Dependence of the transverse strain of ZrHfO4 (Pc) on strain along [100] under uniaxial stress

At which strain along [100] under uniaxial stress does the transverse strain of ZrHfO4 (Pc) come to 0.228 %, within 0.020 %? The question is addressed by calculations with r2SCAN, carried out in the unnamed code. Calculations are available only at -1, -0.5, +0.5 and +1 %, so the question can be answered only for these settings.

The first run, at −0.5 %, gives 0.126 %.

It is known that a crystal that is stretched in one direction usually shrinks across it. With the current value too low, the search therefore continues at −1 %, where the result is 0.241 %.

The result is close enough to the target value of 0.228 %, so the search ends after two runs.

From interpolation between the runs, a value of exactly 0.228 % is expected at about −0.943 %.